At what pressure does the minimum direct gap of HgI (I4/mmm) come to 2.113 eV, give or take 0.009 eV? This search answers the question with r2SCAN+D3(BJ) calculations run in VASP 6.6.1. Runs are available at 0, 0.5, 1 and 2 GPa and at no other settings.

At 2 GPa, the starting point, the calculation yields 1.992 eV.

With the starting setting at the edge of what is available and its result below the target, the search can only proceed in one direction. It moves to 0.5 GPa, where the calculation returns 2.113 eV.

With this result inside the tolerance, we stop after two runs.